Which of 11 crystals of space group R3m that contain arsenic has an elastic constant C33 of 128.3 GPa, within 4.0 GPa? We answer this by calculating the elastic constant C33 of one candidate after another with PET-MAD-S 1.6+D3(BJ) in UPET 0.3.1.

Earlier calculations give the volume per atom for every candidate, as listed in the following table.

```
candidate    volume per atom (Å³)
AlGa3In3As7                 24.84
In5As3P2                    26.91
ZnCdAsBr                    28.03
Al3GaBiAs3                  24.63
Al3Ga2As5                   22.52
Ga5SbAs2P2                  22.52
Sn2AsP                      31.48
AlIn4As5                    26.85
MoAsF                       16.23
Al4SbAs3                    24.12
AlGa4As5                    22.47
```

Among crystals of space group R3m that contain arsenic, a larger volume per atom mostly goes with a lower elastic constant C33, according to earlier results. The search uses this trend.

The first candidate is In5As3P2, with a calculated elastic constant C33 of 110.5 GPa. Since the result falls short of the target, the next candidate has a smaller volume per atom. This is Al3GaBiAs3 (24.63 Å³), which gives 129.0 GPa. This crystal is therefore the one sought, found after two runs.